ZnPb2F6 (I4/mmm): choosing the pressure to reach a given minimum direct gap

This section determines the pressure at which ZnPb2F6 (I4/mmm) has a minimum direct gap of 4.63 eV, to within 0.02 eV, using optB88-vdW calculations in SIESTA. I could run the calculations only at the following settings: 0, 2.5, 5 and 7.5 GPa.

The first run, at 2.5 GPa, gave 4.49 eV. Too low a value and no indication of direction led to a second run, at 5 GPa, which yielded 4.57 eV. From a straight line through the previous two runs, I estimated about 6.9 GPa. The nearest setting available was 7.5 GPa, where the value came out as 4.67 eV. The search ended without a match. The target of 4.63 eV falls between the results for the neighbouring settings 5 GPa and 7.5 GPa, but both lie outside the tolerance. I report 7.5 GPa as the closest, at 4.67 eV, and linear interpolation places the target near 6.5 GPa.